Using Stillinger-Weber in LAMMPS, we calculate the transverse speed of sound of 8 crystals of space group P3m1 that contain sulfur one at a time until one comes to 1.653 km/s, within 0.040 km/s. We already have the mean atomic mass for all candidates. These values are listed here.

```
candidate     mean atomic mass (u)
Hg3TeS2                     132.25
Cd3TeS2                      88.16
ZnCd2HgSe2S2                 89.11
Zn4SeS3                      54.58
Hg2SeS                      128.05
Hg2TeS                      140.21
Cd5Hg3SeS7                   91.70
Zn3TeS2                      64.64
```

We choose with a rule drawn from earlier results for crystals of space group P3m1 that contain sulfur: a higher mean atomic mass mostly means a lower transverse speed of sound.

1. We start with ZnCd2HgSe2S2, whose transverse speed of sound comes out as 2.359 km/s.
2. The value exceeds the target, so we turn to a crystal with a higher mean atomic mass. For Hg3TeS2, at 132.25 u, the result is 1.486 km/s.
3. A linear estimate based on the last two results suggests a mean atomic mass of about 124.00 u. We therefore calculate Hg2SeS, whose mean atomic mass of 128.05 u is the nearest remaining, and find 1.631 km/s.

The search is therefore over: this crystal meets the requirement.